# Target effective electron mass search in crystals of space group Pm-3m that contain oxygen

Using VASP 6.6.1 with PBEsol, candidates from 13 crystals of space group Pm-3m that contain oxygen are calculated one by one until one has an effective electron mass of 0.249 mₑ within 0.010 mₑ.

From earlier calculations, each candidate has a known band gap:

```
candidate  band gap (eV)
Ca4SeO3              2.6
Mg4SeO3              3.1
BaSr3O4              2.3
Ca4SO3               2.7
Mg3CdO4              1.1
CaZn3O4              0.7
Ba4SeO3              1.8
Sr4SeO3              2.4
Sr3CaO4              3.2
Ba3GeO4              1.4
Sr3PbO4              1.5
Na3BrO               1.9
Li3BrO               4.3
```

The choice is guided by earlier results for crystals of space group Pm-3m that contain oxygen: where the band gap is larger, the effective electron mass is mostly larger too.

A first calculation, for BaSr3O4, returns 0.499 mₑ. Above target, so the search moves to a smaller band gap: CaZn3O4 at 0.7 eV gives 0.158 mₑ. Linear estimate: a band gap near 1.1 eV. The closest remaining candidate is Mg3CdO4 at 1.1 eV, which yields 0.253 mₑ. With a result matching 0.249 mₑ, this crystal is the one looked for. It took three runs.